Search over share of Zn replaced by Cd for a set mean nearest-neighbour distance in ZnTe (zinc blende)

Runs with PBEsol+D3(BJ) in SIESTA are used to pin down the share of Zn replaced by Cd at which the mean nearest-neighbour distance of ZnTe (zinc blende) equals 2.78 Å, to within 0.01 Å. We can run at 0, 25, 50, 75 and 100 % and at no other settings.

The first run, at 75 %, gives 2.69 Å.

That is too low, and one run does not show which way to go, so a second run is made at 100 %. It gives 2.78 Å.

That is within the tolerance of the target, so the search stops here after two runs.